Out of 16 crystals of space group P-6m2, the goal is one with an elastic constant C12 of 28.6 GPa, within 4.0 GPa. Candidates are calculated one after another with LDA in SIESTA. Previous calculations have already provided the volume per atom of all candidates, as shown here:

```
candidate	volume per atom (Å³)
Zn3Pd	13.36
Au3Sn	18.30
ZrWS4	18.64
WPI	19.64
TiMoS4	17.15
ZnSiN2	11.09
HfMoS4	18.40
WSnSe4	22.06
TiWSi2	14.34
Sc3Hf	21.83
MgZnSe2	22.81
TaWS4	17.58
TaMoS4	17.57
WPCl	16.38
Al2SeS	22.65
WMoTe2Se2	21.88
```

Among crystals of space group P-6m2, a larger volume per atom has mostly gone together with a lower elastic constant C12 in earlier results, and we can use that to pick candidates.

I started with TaMoS4, which gives 68.2 GPa.

To bring the value down, the next candidate needs a larger volume per atom. That is HfMoS4, with 18.40 Å³, which gives 76.1 GPa.

The result for HfMoS4 moved away from the target. The volume per atom is a guide here, not the whole story. To bring the value down, the next candidate needs a larger volume per atom. That is WPI, with 19.64 Å³, which gives 36.4 GPa.

We are above the target, so I chose WMoTe2Se2, which has a larger volume per atom (21.88 Å³). The calculation gives 39.6 GPa.

Contrary to the rule of thumb, WMoTe2Se2 ends up further from the target, so other things besides the volume per atom matter. We are above the target, so I chose WSnSe4, which has a larger volume per atom (22.06 Å³). The calculation gives 33.1 GPa.

The result is above the target, so I moved to a crystal with a larger volume per atom, namely Al2SeS (22.65 Å³). That gives 28.0 GPa.

So this crystal is the one, found after six runs.